## Tuning the volume per atom of Li3Bi (Fm-3m) by strain along [111] under uniaxial stress

Question: at which strain along [111] under uniaxial stress does the volume per atom of Li3Bi (Fm-3m) reach 18.78 Å³, within 0.03 Å³? The answer is obtained from PET-OMat-S calculations in UPET 0.3.1. Calculations are available only at -2.25, -1.5, -0.75 and 0 %.

The first run, at 0 %, gives 19.00 Å³. The result is too high. The next setting, −0.75 %, was taken on the side indicated by the fact that stretching a crystal usually gives it more volume. It gave 18.87 Å³.

By a linear estimate from the two latest runs, the target lies at about −1.27 %. The run is made at −1.5 %, the nearest possible setting, and gives 18.73 Å³. The search ends without a match. Settings −1.5 % and −0.75 % are neighbours and their results enclose 18.78 Å³, yet both fall outside the tolerance. Closest: −1.5 %, 18.73 Å³. Interpolated setting for the target: about −1.23 %.